The pressure required for the mean nearest-neighbour distance of ScAlO3 (R3c) to reach 1.8876 Å, within a tolerance of 0.0010 Å, is located by a series of LDA runs in SIESTA 5.4.2. No settings other than 0, 2.5, 5 and 7.5 GPa were available for the calculations.

The search is started at 0 GPa, where 1.8953 Å is obtained. Because pressure usually brings the atoms closer together and the current value was too high, 5 GPa was chosen for the next run, giving 1.8803 Å.

Linear estimation based on the last two runs gives a setting of about 2.6 GPa. The run at 2.5 GPa, the closest available, results in 1.8876 Å. The result falls within the tolerance, and the search was terminated at this point.

A complete list of the runs, in order of execution, is provided in the following table.

| pressure (GPa) | mean nearest-neighbour distance (Å) |
|---|---|
| 0 | 1.8953 |
| 5 | 1.8803 |
| 2.5 | 1.8876 |